From a set of 14 point defects in crystals that contain oxygen, a crystal with a change in volume per atom of 3.6 %, within 0.2 %, is to be found. For this, MACE-MPA-0+D3(BJ) calculations in MACE are carried out on one candidate after another. Values of the distance to the site's neighbours from earlier calculations are available for all candidates and are collected below.

```
candidate  crystal structure                                           defect  mean distance to neighbours (Å)
HgO                     Pnma                       Al-doped, cell of 32 atoms                             1.81
GeSnO4                  Cmmm                       In-doped, cell of 24 atoms                             2.12
YVO4                I4_1/amd                       Ti-doped, cell of 36 atoms                             1.82
ScAl2GaO6              P-3m1                                         4.17% Cl                             2.30
InAgO2                  R-3m                       Ga-doped, cell of 28 atoms                             2.03
Mg2GeO4               spinel                       In-doped, cell of 56 atoms                             2.05
Ba2SrPbO              P4/mmm  25% Zr, +3.6% biaxial strain in the (001) plane                             2.06
Rb2MoO4                 C2/m                        S-doped, cell of 28 atoms                             2.22
Zr2TiSiO8              I-4m2                       Nb-doped, cell of 36 atoms                             2.17
Ti4Bi2O11               C2/m                        P-doped, cell of 34 atoms                             2.15
ScVO4               I4_1/amd                       Ti-doped, cell of 48 atoms                             1.81
Ga2O3                   C2/m                       Hf-doped, cell of 30 atoms                             2.09
Si2GeO6                   C2                                          2.78% N                             1.70
NaFeO2              P4_12_12                       Ni-doped, cell of 32 atoms                             1.95
```

The choice of the next candidate is guided by earlier results for point defects in crystals that contain oxygen, in which a larger distance to the site's neighbours is mostly accompanied by a larger change in volume per atom.

The first candidate is Ni-doped NaFeO2, with a calculated change in volume per atom of -1.1 %.

Because the result lies below the target, the choice falls on a crystal with a larger distance to the site's neighbours, namely ScAl2GaO6 with 4.17% Cl (2.30 Å). The calculated value is 3.5 %.

This satisfies the tolerance, so the crystal is the one sought. The search required two runs in total.